Which of these 11 crystals that contain arsenic has a density of 4.25 g/cm³, within 0.20 g/cm³? We find out by calculating density for one candidate after another with PET-OMAD-S in UPET. We start from the mean atomic mass of each candidate, which is already known:

| candidate | mean atomic mass (u) |
|---|---|
| Ga5InAs6 (P3m1) | 76.1 |
| Al4SbAsP2 (Pmm2) | 45.8 |
| Al3GaIn5Sb3As6 (P31m) | 85.5 |
| TaNb5As6 (P-6m2) | 91.3 |
| Al3GaAs2N2 (R3m) | 41.1 |
| AlGaIn4As6 (C222) | 83.8 |
| OsAsS (P2_1/c) | 99.1 |
| LiAsSe2 (R3m) | 60.0 |
| Li3As (Fm-3m) | 23.9 |
| GaBSbAs (Immm) | 69.3 |
| Cd2Sn2AsP3 (Cm) | 78.8 |

Looking at earlier results for crystals that contain arsenic, we see that a higher mean atomic mass usually comes with a higher density. That tells us where to look.

Our first calculation is for TaNb5As6, and it gives 8.86 g/cm³. The value being too high, the search turns to Al3GaAs2N2, which has a lower mean atomic mass (41.1 u). Its calculated value is 4.27 g/cm³. This one meets the target of 4.25 g/cm³ within the tolerance, which makes it the crystal we were after.